Which of 10 crystals of space group P-6m2 has a Fermi velocity of 2.4 ×10⁵ m/s, within 0.1 ×10⁵ m/s? We calculated the Fermi velocity one candidate at a time with MS2 in GPAW. Before the calculations, the structures were relaxed with a different method, PBEsol.

The mean atomic mass, already known for every candidate, is listed below.

```
candidate  mean atomic mass (u)
TiTaSi2                      71
TiMoN2                       43
TiNbN2                       42
Ni2AsP                       56
Co3Pd                        71
Fe2CoNi                      57
Zn2AsI                       83
TaMoN2                       76
TiWN2                        65
Co3Rh                        70
```

In earlier results for crystals of space group P-6m2, the Fermi velocity was mostly higher where the mean atomic mass was higher. The search uses this as a guide. The first candidate is Fe2CoNi, whose Fermi velocity comes out as 2.7 ×10⁵ m/s. Since the result is too high, we chose Ni2AsP, whose mean atomic mass is lower at 56 u, and obtained 6.2 ×10⁵ m/s. The outcome for Ni2AsP runs against the rule of thumb, showing that the mean atomic mass does not account for everything. The search continued. Since the result is too high, we chose TiNbN2, whose mean atomic mass is lower at 42 u, and obtained 2.5 ×10⁵ m/s. The result falls within the tolerance, so this is the crystal the search was looking for.